Which crystal has a maximum zone-centre phonon frequency without LO shift of 989.24 cm⁻¹, within 30.00 cm⁻¹? There are 15 crystals of space group Pmn2_1 to choose from. We calculate the maximum zone-centre phonon frequency without LO shift for one at a time, with r2SCAN in the unnamed code. From earlier calculations, each candidate has a known mean nearest-neighbour distance. The table gives them.

\begin{tabular}{lr}
\hline
candidate & mean nearest-neighbour distance (Å) \\
\hline
NbVO4 & 1.9010 \\
FePI & 2.3758 \\
B2PN & 1.6808 \\
FeSbI & 2.5533 \\
CsRbPb2Br6 & 3.1034 \\
In2SbAs & 2.6910 \\
HfTiNi2Sn2 & 2.5558 \\
LiAgCl2 & 2.4052 \\
Cd2SeS & 2.5712 \\
LuHO2 & 1.4616 \\
FeAsI & 2.4408 \\
GaAlSb2 & 2.6592 \\
ZnBeSe2 & 2.2811 \\
Al2SbAs & 2.5105 \\
In2PN & 2.2649 \\
\hline
\end{tabular}

What do earlier results tell us? For crystals of space group Pmn2_1, the maximum zone-centre phonon frequency without LO shift is mostly lower when the mean nearest-neighbour distance is larger. We pick candidates with this in mind. The search begins with FeSbI, which gives 255.93 cm⁻¹. The value falls short of the target. Next is In2PN, with a smaller mean nearest-neighbour distance, namely 2.2649 Å. The calculation gives 508.65 cm⁻¹. By a linear estimate, the target needs a mean nearest-neighbour distance of about 1.7165 Å. The nearest crystal left is B2PN, with 1.6808 Å. Its value is 989.95 cm⁻¹. This matches the target of 989.24 cm⁻¹, so this crystal is the answer.